Searching among crystals of space group Pmmm for a wanted formation energy

Calculations with LDA in SIESTA 5.4.2 are used to identify which of 12 crystals of space group Pmmm reaches a formation energy of -0.64 eV/atom, within 0.07 eV/atom, by taking the candidates one at a time.

Each candidate's mean nearest-neighbour distance is available from earlier calculations, and the table that follows sets these values side by side.

| candidate | mean nearest-neighbour distance (Å) |
|---|---|
| FeCoPtRh | 2.5732 |
| TiAl3Ru2 | 2.5439 |
| MgAgHBr2 | 2.4085 |
| TaAlCoRu | 2.5736 |
| HfIr2WO8 | 1.9691 |
| Pd3Pt3Si2 | 2.6772 |
| Ta3VC4 | 2.1566 |
| LiSbS2 | 2.4272 |
| Ru3WO8 | 1.9357 |
| Cd2Sn2TeS3 | 2.7858 |
| Cu2SeI2 | 2.4267 |
| Cu3Pt | 2.5003 |

In earlier results for crystals of space group Pmmm, a larger mean nearest-neighbour distance has mostly been accompanied by a higher formation energy. We use this trend to decide which of the candidates to examine. Taking TiAl3Ru2 first, we obtain -0.52 eV/atom. Since the value lies above the target, we turn to a crystal with a smaller mean nearest-neighbour distance, namely Cu3Pt with 2.5003 Å, and obtain -0.08 eV/atom. Cu3Pt brings the value further from the target, contrary to the guide. The mean nearest-neighbour distance is therefore not all that counts, and the search continues. Being above the target, the result points toward a smaller mean nearest-neighbour distance, so we calculate Ta3VC4 (2.1566 Å) and find -0.67 eV/atom. This is within the tolerance around the target of -0.64 eV/atom, so the crystal sought has been found.